# A screen of crystals of space group Fm-3m for a chosen Fermi velocity

Goal: a Fermi velocity of 4.69 ×10⁵ m/s, within 0.20 ×10⁵ m/s. Candidates: 11 crystals of space group Fm-3m. Method: PBEsol in ABINIT, one candidate per run.

The table below gives the mean atomic mass of all candidates. These values are known beforehand.

<table>
<tr><th>candidate</th><th>mean atomic mass (u)</th></tr>
<tr><td>YMg3</td><td>40.5</td></tr>
<tr><td>TaW3</td><td>183.1</td></tr>
<tr><td>TaNb3</td><td>114.9</td></tr>
<tr><td>Fe3Si</td><td>48.9</td></tr>
<tr><td>VMo3</td><td>84.7</td></tr>
<tr><td>Ta3W</td><td>181.7</td></tr>
<tr><td>Cs3Rb</td><td>121.0</td></tr>
<tr><td>AlW3</td><td>144.6</td></tr>
<tr><td>Nb3W</td><td>115.6</td></tr>
<tr><td>AlMo3</td><td>78.7</td></tr>
<tr><td>Ni3Pd</td><td>70.6</td></tr>
</table>

Earlier results for crystals of space group Fm-3m give a useful rule. A higher mean atomic mass mostly comes with a higher Fermi velocity. So the mean atomic mass guides the choice.

First candidate: Cs3Rb. Result: 4.47 ×10⁵ m/s.

This is too low. So the next crystal should have a higher mean atomic mass. We take Ta3W, with mean atomic mass 181.7 u. It gives 6.39 ×10⁵ m/s.

Since the result is too high, we choose a crystal with a lower mean atomic mass. This is AlW3, at 144.6 u. Its result is 4.72 ×10⁵ m/s.

This crystal meets the target of 4.69 ×10⁵ m/s. The search ends after three runs.